At which thickness of a film with (11-20) faces does the ionisation energy of GaIn2As3 (P3m1) reach 5.154 eV, within 0.010 eV? PBE calculations in VASP 6.6.1 answer this. Only 4.3, 6.4, 8.5 and 10.7 Å are available as settings for the runs.

At 10.7 Å, the first calculation yields 4.874 eV. The first run uses the extreme setting and gives a value that is too low. Only settings on one side remain, so the search moves to 6.4 Å, which gives 4.948 eV.

That moves toward the target but falls short, so the next run is at 4.3 Å, which yields 5.156 eV. With this run the target 5.154 eV is met within the tolerance. The search is complete after three runs.